Finding a target effective hole mass among crystals of space group P4/mmm

Among 8 crystals of space group P4/mmm, we look for an effective hole mass of 0.38 mₑ, to within 0.04 mₑ, running vdW-DF-C09 in SIESTA 5.4.2 for one candidate after another. Earlier calculations give the minimum direct gap of each candidate:

| candidate | minimum direct gap (eV) |
|---|---|
| SrZrSnPbO6 | 1.927 |
| SrHfSnPbO6 | 2.012 |
| NaScTi2O6 | 1.937 |
| RbTlH2 | 1.128 |
| Mg2HfTiO6 | 1.307 |
| Ca2SO | 2.183 |
| ScAlN2 | 0.642 |
| TiSiPb2O6 | 1.065 |

Among crystals of space group P4/mmm, earlier results show that a larger minimum direct gap mostly goes with a larger effective hole mass, and the choice follows this.

1. For ScAlN2, the first candidate, the effective hole mass is 0.30 mₑ.
2. That is too low, so a crystal with a larger minimum direct gap is next: TiSiPb2O6, whose minimum direct gap is 1.065 eV. It gives 0.40 mₑ.

With a result matching 0.38 mₑ, this crystal is the one looked for. It took two runs.